Using VASP 6.6.1 with PBE+D3(BJ), a series of runs for In2AsP (P-4m2) was made to locate the strain along [100] under uniaxial stress that gives a volume per atom of 27.357 Å³ to within 0.020 Å³. Only the settings 0, +1, +2 and +3 % were accessible in the calculations.

A value of 27.251 Å³ is obtained in the first run, at +2 %. Given that stretching a crystal usually gives it more volume, and that the value so far is too low, the next setting is +3 %. It gives 27.364 Å³.

The result meets the target of 27.357 Å³ within the tolerance, which ends the search. Between the runs, interpolation gives about +2.94 % as the setting for exactly 27.357 Å³.